**Search over thickness of a hydrogen-capped film with (10-10) faces for a chosen band gap of SiC (wurtzite)**

The target is a band gap of 2.78 eV for SiC (wurtzite), with a tolerance of 0.05 eV. The setting varied is the thickness of a hydrogen-capped film with (10-10) faces. Each run uses LDA in GPAW. The crystal structures had been relaxed with PBE before these calculations. Calculations are available only at 5.4, 10.7, 16.1 and 21.4 Å.

The search starts at 21.4 Å. The result is 2.44 eV. The first run used an extreme setting. Its value was too low. Only settings on one side remain. The next run uses 10.7 Å. It gives 2.78 eV. The target of 2.78 eV is reached within the tolerance. The search ends after two runs.